Search for a given band gap among crystals that contain cadmium

The search looked for a band gap of 0.92 eV, within 0.08 eV, among 9 crystals that contain cadmium. Each candidate was calculated in turn in ABINIT at the PBE+D3(BJ) level. The calculations used structures previously relaxed with PBEsol.

For all candidates, the mean atomic mass was known beforehand:

| candidate | structure | mean atomic mass (u) |
|---|---|---|
| Cd2HgTe2Se | P3m1 | 127 |
| Mg3CdSe2S2 | Cmm2 | 51 |
| CdTe | P6_3mc | 120 |
| MgCdF4 | P4/mmm | 35 |
| MgZn2CdSe2S2 | P2 | 61 |
| MgCd2Te3 | I-4m2 | 105 |
| Cd4TeS3 | P-43m | 84 |
| CdTe | P6_222 | 120 |
| MgCd2Se3 | I-4m2 | 81 |

The search was guided by a trend seen earlier for crystals that contain cadmium: where the mean atomic mass was higher, the band gap was mostly smaller.

The first candidate was Mg3CdSe2S2, whose band gap came out as 2.22 eV.

Since the value exceeded the target, the next candidate was Cd4TeS3, with a higher mean atomic mass of 84 u. Its result was 0.74 eV.

The straight line through the last two points reached the target at a mean atomic mass near 80 u. The next candidate was therefore MgCd2Se3, whose mean atomic mass is 81 u. It gave 1.19 eV.

The search stopped at this point. Its guiding rule, applied to the results obtained so far, pointed to a mean atomic mass between 81 u and 84 u. No untried candidate had a mean atomic mass in that interval. The nearest value found was 0.74 eV, for Cd4TeS3.